For FeNi2 (Cmmm), which biaxial strain in the (100) plane gives a strain normal to the plane of 1.88 %? A result within 0.20 % counts. We find out with PET-OMat-S in UPET 0.3.1. The calculations can be done at -1.5, -0.75, +0.75 and +1.5 %. No other settings are available.

At -0.75 %, the first run gives 0.89 %.

With the value too low, we look to what we know: a crystal that is stretched in a plane usually gets thinner across it. This points to -1.5 %, which gives 1.76 %.

Good, that is within the tolerance. No more runs are needed.